For TaNbCN (P3m1), the strain along [0001] under uniaxial stress that gives a uniaxial stress of -19.112 GPa, within 2.000 GPa, is sought with r2SCAN calculations in VASP 6.6.1. The search is limited to runs at -2.4, -1.2, +1.2 and +2.4 %.

The first run, at +1.2 %, gives 9.141 GPa.

So far the result is too high, and more stretching needs more tensile stress. The search therefore moves to -2.4 %: -20.057 GPa. The result lies within tolerance, and the search is complete after two runs.